Here the task is to tune the biaxial strain in the (100) plane until the strain normal to the plane of Sr2TiO4 (I4/mmm) is 0.9 %, within 0.1 %. The runs are done with PBEsol in the unnamed code. You can only run the calculation at the following settings: -1.5, -0.75, +0.75 and +1.5 %.

At -0.75 %, the first calculation gives 0.4 %. The current value is too low. We know that a crystal that is stretched in a plane usually gets thinner across it. That points to -1.5 % as the next setting, and it gives 0.9 %. That meets the target of 0.9 % within the tolerance, and the search ends.